We wish to identify which of 17 crystals that contain magnesium comes within 0.2 eV of a band gap of 1.4 eV. Each candidate is calculated separately in VASP with HSE06. Before these calculations were made, the structures were relaxed with PBE.

The following table lists the known mean atomic mass of each crystal.

```
candidate,mean atomic mass (u)
MgCd2Te3 (I-4m2),105.32
MgSnPb4S6 (P2/m),97.01
CaMgAsBr (Pmm2),54.80
Mg3SeS2 (P-3m1),36.00
MgZn2HgO4 (P3m1),52.46
MgGa2SiO6 (P-6m2),28.78
KMgSb (P4/nmm),61.72
Mg5HgTe4Se2 (P3m1),82.54
RbMgCl3 (P6_3/mmc),43.22
CaMgGe (half-Heusler),45.67
MgZnO2 (Cmmm),30.42
MgAlGaO4 (R3m),26.43
Mg3CdSe4 (P-43m),62.65
Mg4ZnO5 (R-3m),24.26
MgZn2O3 (Cm),33.84
MgZnO2 (Pm),30.42
MgCdS2 (P3m1),50.21
```

Within crystals that contain magnesium, earlier results show that the band gap is mostly smaller when the mean atomic mass is higher. This observation guides the choice that follows.

1. Our starting candidate is Mg4ZnO5, whose band gap is found to be 5.1 eV.
2. Because this is too high, the next run is for Mg5HgTe4Se2, a crystal with a higher mean atomic mass (82.54 u). It yields 1.4 eV.

We have found a suitable crystal: Mg5HgTe4Se2, with 1.4 eV. This took two runs altogether.